## Finding the biaxial strain in the (001) plane that gives GaInP2 (P-4m2) its target density

The question for GaInP2 (P-4m2) is at which biaxial strain in the (001) plane its density reaches 4.467 g/cm³, within 0.010 g/cm³. We answer it with PBEsol calculations in VASP. For this study, runs are limited to -2.4, -1.2, 0, +1.2 and +2.4 %, with nothing in between.

First up is 0 %, giving 4.522 g/cm³. So far the result is too high. We know that stretching a crystal usually lowers its density, so that points to +2.4 % as the next setting. It gives 4.421 g/cm³. A linear estimate from the last two points puts the target near +1.3 %, so we run the closest setting, +1.2 %, and get 4.470 g/cm³. Good enough: it is inside the tolerance band around 4.467 g/cm³, so no further runs are needed.